ZnAg (P4/mmm): finding the shear strain between [110] and [001] that gives a chosen mean nearest-neighbour distance

Which shear strain between [110] and [001] puts the mean nearest-neighbour distance of ZnAg (P4/mmm) at 2.6532 Å, within 0.0030 Å? Calculations with TPSS in VASP 6.6.1 settle it. Runs are only available at 0, +1.5, +3 and +4.5 %.

Starting at 0 %: 2.7126 Å. The value from the first run, at the edge of the available settings, is too high. That leaves one direction only, and +1.5 % gives 2.6933 Å. A linear estimate from the last two runs points to about +4.6 %, so I ran the nearest setting, +4.5 %: 2.6545 Å. That is within the tolerance, so the search stops here.